This search goes through 11 films that contain sodium looking for an ionisation energy of 5.5 eV within 0.1 eV. The ionisation energy of each candidate comes from a separate HSEsol calculation in VASP 6.6.1. We started from structures that had been relaxed with PBEsol. The table below lists the band gap of each candidate, taken from earlier calculations.

```
candidate,crystal structure,film,band gap (eV)
Na2Ag5Br7(110),–,"14 Å, Na at the surface",2.502
Na4H2ICl(11-20),–,"7 Å, I at the surface",4.268
NaLi9O5(311),–,"14 Å, Na at the surface",2.469
NaCl(110),rock salt,4.0 Å,5.782
NaZnP(100),P4/nmm,6.0 Å,1.102
NaBeAs(11-20),P6_3/mmc,7.6 Å,2.294
Na4H2ClF(11-20),–,"7 Å, F at the surface",3.683
KNaI2(11-20),R-3m,4.7 Å,4.614
Na4H2BrCl(11-20),–,"7 Å, Br at the surface",4.275
NaI(110),rock salt,11.3 Å,4.145
Na2HCl(11-20),–,"7 Å, Cl at the surface",4.245
```

In earlier results for films that contain sodium, the ionisation energy was mostly higher where the band gap was larger. We use that to pick the next candidate. We start with NaBeAs(11-20), which gives 5.1 eV. Below target. Going to a larger band gap, we calculate Na2Ag5Br7(110) (2.502 eV) and get 5.4 eV. The result lies within the tolerance, which makes this crystal the answer.